Using GPAW 26.7.0 with PBE+D3(BJ), we search for the pressure that brings the maximum zone-centre phonon frequency without LO shift of Bi2Se3 (R-3m) to 195.88 cm⁻¹ within 0.90 cm⁻¹. No setting other than 0, 1.5, 3 and 6 GPa can be sampled.

Starting from 0 GPa, the calculation gives 178.71 cm⁻¹. The opening run at the edge of the range produced a value that is too low. With one side excluded, the search continues at 3 GPa, which yields 187.84 cm⁻¹. From a straight line through the last two runs, the target lies near 5.6 GPa. Running at the nearest setting, 6 GPa, yields 196.26 cm⁻¹. The result is close enough to the target of 195.88 cm⁻¹, so no further runs are needed.